## A crystal with the chosen longitudinal speed of sound among crystals that contain hafnium

Among 15 crystals that contain hafnium, which one reaches a longitudinal speed of sound of 6.01 km/s, to within 0.10 km/s? Candidates are calculated one by one with PBEsol in Quantum ESPRESSO.

The mean nearest-neighbour distance of each candidate is known from earlier calculations and is listed below.

| candidate | structure | mean nearest-neighbour distance (Å) |
|---|---|---|
| ZrHfN2O | I4mm | 2.020 |
| HfBe | CsCl type | 2.679 |
| Hf3CdN4 | Pm-3m | 2.273 |
| Hf2Au | I4/mmm | 2.937 |
| HfSiSe | P4/nmm | 2.667 |
| HfGeO4 | Cmmm | 1.938 |
| Hf2TeN2 | Immm | 2.293 |
| HfNF | half-Heusler | 2.218 |
| HfN | zinc blende | 2.107 |
| HfGeO4 | P-42_1m | 1.935 |
| HfGeO4 | I4_1md | 1.915 |
| Zr3HfN4 | Pm-3m | 2.269 |
| HfIrSb | half-Heusler | 2.718 |
| Zr2HfN3 | I4/mmm | 2.239 |
| HfRhAs | half-Heusler | 2.609 |

For crystals that contain hafnium, earlier results suggest that a larger mean nearest-neighbour distance mostly goes with a lower longitudinal speed of sound, and the choice of candidates follows this. The first candidate is HfGeO4 (I4_1md), and its longitudinal speed of sound comes out as 6.64 km/s. Since the value is too high, a larger mean nearest-neighbour distance is needed. HfN has 2.107 Å and gives 5.41 km/s. A linear estimate from the last two results gives a mean nearest-neighbour distance of about 2.013 Å. The closest remaining candidate is ZrHfN2O (2.020 Å). Its result is 6.00 km/s. So this is the crystal that fits the target of 6.01 km/s. The search ends after three runs.